# Sifting through point defects in crystals that contain oxygen for a given change in volume per atom

Which of 13 point defects in crystals that contain oxygen has a change in volume per atom of 1.802 %, within 0.400 %? Calculations with AM05 in SIESTA, one candidate at a time, can find out. The table below lists the distance to the site's neighbours of each candidate, taken from earlier calculations.

```
candidate  crystal structure                                                             defect  mean distance to neighbours (Å)
MgZn2CdO4               Pmm2  In-doped, −3% biaxial strain in the (100) plane, cell of 32 atoms                           2.0890
Sr2CuO4               I4/mmm                                          N-doped, cell of 35 atoms                           1.8315
Ba3Nb2O8                R-3m                                         Ta-doped, cell of 26 atoms                           1.8523
ZnO              zinc blende                                         Pt-doped, cell of 32 atoms                           2.1622
SiGe3O8                 P2/m                                                            12.5% F                           2.2441
Rb2Sn2O3                R-3m                                                           12.5% Bi                           2.1897
RhBO3                   R-3c                                         Ru-doped, cell of 40 atoms                           2.0170
RuO2                  rutile                                                           12.5% Co                           1.9162
Cu2O                   Pn-3m                                          H-doped, cell of 24 atoms                           1.5939
TiNbO4                  Imm2                                                              25% N                           1.9654
Na3CuO2                 Ibam                                         Cd-doped, cell of 24 atoms                           2.3709
Sr2TaAlO6              Fm-3m                                                            16.7% S                           2.5412
ZnBeO2                 I-42d                                         Bi-doped, cell of 32 atoms                           2.2512
```

Earlier results for point defects in crystals that contain oxygen show that those with a larger distance to the site's neighbours mostly have a larger change in volume per atom as well, which helps guide the choice. To begin, SiGe3O8 with 12.5% F is calculated. Its change in volume per atom is 7.971 %. Above the target, then. Next in line is In-doped MgZn2CdO4, chosen for its smaller distance to the site's neighbours of 2.0890 Å, and it gives 0.598 %. By a linear estimate from the last two results, the target lies near a distance to the site's neighbours of 2.1143 Å. The closest remaining candidate is Pt-doped ZnO, at 2.1622 Å, which yields 1.468 %. That matches the target of 1.802 %, so this crystal is the one sought.